At what strain along the line at right angles to a shortest lattice vector under uniaxial stress does the electron affinity of MoS2 (single layer) reach 4.226 eV, within 0.004 eV? Calculations with PBE in CP2K 2026.2 answer this. The choice of settings is fixed. Calculations can be done at 0, +0.5, +1 and +1.5 %, and at no other values.

First try: +1.5 %. This gives 4.288 eV. Because the first run sat at the end of the range and came out too high, only one side can be searched. +0.5 % is tried next. It yields 4.229 eV. The result matches 4.226 eV within the tolerance. We stop here.